**Selecting from tin-doped crystals by substitution energy**

We now ask which of 14 tin-doped crystals has a substitution energy of 3.748 eV, within 0.200 eV, calculating the substitution energy for one candidate at a time with PET-OMat-S in UPET. Each candidate's distance to the site's neighbours is already available from earlier calculations, and the table below sets these values out.

```
candidate   crystal structure                             defect  mean distance to neighbours (Å)
Zr2Ge2PCl                P4mm         Sn-doped, cell of 24 atoms                             2.83
HfNbAl6                  C2/m         Sn-doped, cell of 24 atoms                             2.95
In6Sb2As3P               P3m1         Sn-doped, cell of 36 atoms                             2.76
Al2AsP                  P-4m2         Sn-doped, cell of 32 atoms                             2.60
Na3SbO4                 P-43n         Sn-doped, cell of 32 atoms                             1.99
GaInAg2Te4                I-4         Sn-doped, cell of 40 atoms                             2.88
In2BiSb                     –  Sn-doped, sheet, cell of 24 atoms                             3.17
PtS                  P4_2/mmc         Sn-doped, cell of 32 atoms                             2.53
AlFe                CsCl type         Sn-doped, cell of 32 atoms                             2.56
ZrTi4N5                  C2/m         Sn-doped, cell of 30 atoms                             2.18
Si7Ge3                    R3m         Sn-doped, cell of 30 atoms                             2.57
Cu3PSe4                Pmn2_1         Sn-doped, cell of 32 atoms                             2.57
TaWMo2N4                P-6m2         Sn-doped, cell of 32 atoms                             2.39
Sc2BiP               P6_3/mmc         Sn-doped, cell of 32 atoms                             3.08
```

Earlier results for tin-doped crystals show that those with a larger distance to the site's neighbours mostly have a lower substitution energy, and this guides our choice among the candidates.

The first candidate is Sn-doped ZrTi4N5, and the calculation gives a substitution energy of 6.320 eV. This is too high, so a crystal with a larger distance to the site's neighbours is chosen next: Sn-doped Al2AsP, with a distance to the site's neighbours of 2.60 Å. It gives 2.661 eV. If we draw a straight line through the last two results, the target falls at a distance to the site's neighbours of roughly 2.48 Å. The closest remaining candidate is Sn-doped PtS, at 2.53 Å, which yields 2.317 eV. The rule of thumb fails for Sn-doped PtS, whose result lies further from the target, and this reminds us that the distance to the site's neighbours is not the only influence. We carry on with the search. To raise the result, a candidate with a smaller distance to the site's neighbours is selected: Sn-doped TaWMo2N4 (2.39 Å), giving 3.833 eV. With this result inside the tolerance, we have found the crystal we were looking for.